Adjusting the biaxial strain in the (0001) plane to reach a target mean nearest-neighbour distance in Si3Sn (P3m1)

For Si3Sn (P3m1), we want to find the biaxial strain in the (0001) plane at which the mean nearest-neighbour distance comes to 2.4326 Å, within 0.0010 Å. We answer this with calculations using vdW-DF-cx in SIESTA. The settings available to us are limited to -2.4, -1.6, -0.8 and 0 %, so the search has to stay within these values.

The search starts at 0 %, where the result is 2.4402 Å.

At this point the result is too high. Here a basic fact helps us: stretching a crystal usually moves its atoms apart. Following it, we choose −0.8 % for the next run and obtain 2.4323 Å. This is close enough to the target of 2.4326 Å, so the search ends after two runs.